# Picking a crystal from crystals that contain nickel to match a set formation energy

The task is to pick from 9 crystals that contain nickel one whose formation energy is -0.16 eV/atom, to within 0.02 eV/atom. I run PET-OMat-S calculations in UPET for one candidate after another.

I start from the mean nearest-neighbour distances found in earlier calculations, listed here for each candidate.

| candidate | structure | mean nearest-neighbour distance (Å) |
|---|---|---|
| Fe2NiPt | P4/mmm | 2.600 |
| FeCoNiPt | P2/m | 2.573 |
| Ni4Si3Ge | R3 | 2.377 |
| GaInNi4Sn2 | Pmmm | 2.610 |
| V2NiS4 | C2/m | 2.331 |
| YAl8Ni4 | I4/mmm | 2.575 |
| CoNiSn2 | P4/mmm | 2.744 |
| Al4Ni3Cu2Ru | P3m1 | 2.415 |
| Ti3Ni4 | R-3 | 2.445 |

I choose using a trend from earlier results for crystals that contain nickel: where the mean nearest-neighbour distance is larger, the formation energy is mostly higher as well.

My first choice is V2NiS4, which gives -0.82 eV/atom.

Too low. I move to a larger mean nearest-neighbour distance and choose Fe2NiPt (2.600 Å), which gives -0.17 eV/atom.

This crystal is the answer, and I need no further candidates.